Finding the biaxial strain in the (110) plane that gives ZnSe (zinc blende) a target density

We search for the biaxial strain in the (110) plane that brings the density of ZnSe (zinc blende) to 5.321 g/cm³ within 0.010 g/cm³, using LDA in SIESTA. Runs are available at 0, +1, +2 and +3 % and at no other setting.

The first run, at 0 %, gives 5.392 g/cm³. The value so far is too high. Since stretching a crystal usually lowers its density, the search moves to +2 %, which gives 5.262 g/cm³.

A straight line through the last two runs reaches the target at about +1.1 %. The nearest available setting, +1 %, gives 5.327 g/cm³. This is within the tolerance, so the search ends.

All runs described so far appear below, listed in the order of execution.

| strain (%) | density (g/cm³) |
|---|---|
| 0 | 5.392 |
| 2 | 5.262 |
| 1 | 5.327 |